Finding the pressure that gives ZnSiN2 (P-6m2) a chosen lattice parameter c

We want the lattice parameter c of ZnSiN2 (P-6m2) to come to 5.359 Å, within 0.009 Å, and ask which pressure achieves this. The answer comes from PBE+D3(BJ) calculations in Quantum ESPRESSO. We can carry out runs at 0, 1.5, 3 and 6 GPa and at no other settings.

We begin at 0 GPa and obtain 5.411 Å.

So far the value is too high. Physics gives a clear hint here: pressure usually shortens the lattice parameters. Following that hint, we move to 1.5 GPa and obtain 5.355 Å. This meets the tolerance, and no further runs are needed.